**The biaxial strain in the (0001) plane that gives Si4GeSn2C5 (P3m1) a chosen mean nearest-neighbour distance**

Calculations with PET-OMat-S, run in UPET 0.3.1, were used to find the biaxial strain in the (0001) plane that brings the mean nearest-neighbour distance of Si4GeSn2C5 (P3m1) to 1.9783 Å, allowing a deviation of 0.0008 Å. Calculations for this entry are available only at -1.5, 0, +1.5 and +3 %.

The opening run is made at +3 % and comes out at 1.9934 Å.

Given that stretching a crystal usually moves its atoms apart, a result that is too high calls for a move toward 0 %. The run there gives 1.9824 Å.

By a linear estimate from the last two runs, the target should lie near −1.1 %. Using the closest available setting, −1.5 %, gives 1.9779 Å.

This meets the target of 1.9783 Å within the tolerance, and the search is complete.